Problem: at which biaxial strain in the (0001) plane does the density of ZrSiC2 (P6_3mc) reach 4.38 g/cm³, within 0.01 g/cm³? Calculations with PBEsol in VASP answer this. The set of settings for which results can be obtained is limited to 0, +1, +2 and +3 %.

A first calculation at 0 % returns 4.53 g/cm³. The value so far is too high. Since stretching a crystal usually lowers its density, the next run uses +1 %. It gives 4.47 g/cm³.

Not yet far enough. Continuing to +2 % yields 4.40 g/cm³. The value moved toward the target but did not reach it. Going further, to +3 %, gives 4.34 g/cm³. The search ends without a match. The neighbouring settings +2 % and +3 % give results on either side of 4.38 g/cm³, and both lie outside the tolerance. The nearer of the two is +2 % (4.40 g/cm³). Linear interpolation places the target at about +2.3 %.